The question here is at which pressure the volume per atom of LiV4BiO12 (P-1) reaches 11.827 Å³, within 0.060 Å³. I answer it with calculations using LAK in VASP. The setup allows runs at 0, 2.5, 5, 7.5 and 10 GPa, with no settings in between or beyond these.

Starting at 0 GPa, the calculation gives 12.192 Å³. So far the result is too high. It is known that pressure lowers the volume per atom. That points to 2.5 GPa as the next setting, and it gives 11.852 Å³. The result is within the tolerance, so no further runs are needed. The search took two runs in total.